Searching crystals of space group P-3m1 for one with the wanted band gap

To find a crystal with a band gap of 0.79 eV (within 0.07 eV) among 13 crystals of space group P-3m1, I ran HSE06 calculations in VASP 6.6.1, one candidate after another. I should mention that the crystal structures were relaxed beforehand with PBE+D3(BJ), not with the method used here. For guidance, the table below gives the known mean atomic mass of each candidate.

| candidate | mean atomic mass (u) |
|---|---|
| Pt3SnS8 | 80.0 |
| Hf3TiS8 | 70.0 |
| PtSnS4 | 73.7 |
| Zn2In2S5 | 57.9 |
| ZrSnS4 | 56.4 |
| HfSnS4 | 70.9 |
| WMoSe2S2 | 83.6 |
| AlBAs2 | 46.9 |
| TiSnS4 | 49.1 |
| GaInTe2 | 109.9 |
| ZrMo2O8 | 37.4 |
| Sc2SeS2 | 46.6 |
| ZrSnTe4 | 120.1 |

Among crystals of space group P-3m1, a higher mean atomic mass usually goes with a smaller band gap, at least in earlier results. That steered which candidates I picked.

1. The first candidate was Sc2SeS2, with a band gap of 1.82 eV.
2. Too high, so I moved to a crystal with a higher mean atomic mass, namely Hf3TiS8 (70.0 u), which gave 1.12 eV.
3. Drawing a straight line through the two latest results gives about 81.0 u for the mean atomic mass. Pt3SnS8, at 80.0 u, is the nearest of the remaining crystals, and its result was 0.84 eV.

With 0.84 eV, Pt3SnS8 is within range of 0.79 eV, which ended the search after three runs.